**Matching a target density within a set of crystals of three elements**

We searched 13 crystals of three elements for a density of 5.59 g/cm³ (within 0.40 g/cm³). The density of each candidate was computed in turn with PBE in Quantum ESPRESSO. We start from the mean atomic mass, known in advance for all candidates:

| candidate | structure | mean atomic mass (u) |
|---|---|---|
| AlNiCu2 | Heusler | 53.19 |
| Ta5NbC6 | Pmmm | 89.14 |
| TaWMo2 | Heusler | 139.17 |
| HfSO | P2_13 | 75.52 |
| MnCdS2 | Pmn2_1 | 57.87 |
| BaCd2Sb2 | P-3m1 | 121.13 |
| Li8ZrO6 | R-3 | 16.18 |
| B2SbN | Cm | 39.35 |
| B2PN | P-4m2 | 16.65 |
| AuRhPb4 | I422 | 188.11 |
| PdWSi | I4mm | 106.12 |
| Zn2TeSe | P-4m2 | 84.33 |
| ZrTiC2 | Pmmn | 40.78 |

For crystals of three elements, earlier results indicate that the density is mostly higher where the mean atomic mass is higher. We rely on this when choosing candidates. The first candidate is B2PN, with a density of 3.15 g/cm³. Since the value is too low, the next candidate should have a higher mean atomic mass. We chose AlNiCu2, with 53.19 u, and found 7.29 g/cm³. From a linear estimate based on the last two results, the target corresponds to a mean atomic mass near 38.19 u. The closest remaining candidate is B2SbN (39.35 u), which yields 5.11 g/cm³. Following a straight line through the previous two results, the target lies at a mean atomic mass of about 42.40 u. We therefore take ZrTiC2, whose mean atomic mass of 40.78 u is closest among the rest, and obtain 5.81 g/cm³. This is close enough to 5.59 g/cm³ to satisfy the tolerance, and we take this crystal as the result.